The goal is a volume per atom of 12.503 Å³ for FeIr (R-3m), with a tolerance of 0.060 Å³. We vary the biaxial strain in the (0001) plane and calculate each case with PBEsol in Quantum ESPRESSO. Runs can only be made at -3, -1.5, 0, +1.5 and +3 %.

Our first run is at 0 %. It yields 12.806 Å³. Here the result is too high. Since stretching a crystal usually gives it more volume, we can tell where to look rather than guess. The next run uses -3 %, and it yields 12.206 Å³. Drawing a straight line through the last two results, we expect the target near -1.5 %. We run at -1.5 %, the closest setting available, and obtain 12.507 Å³. We are now within the tolerance, and the search is complete.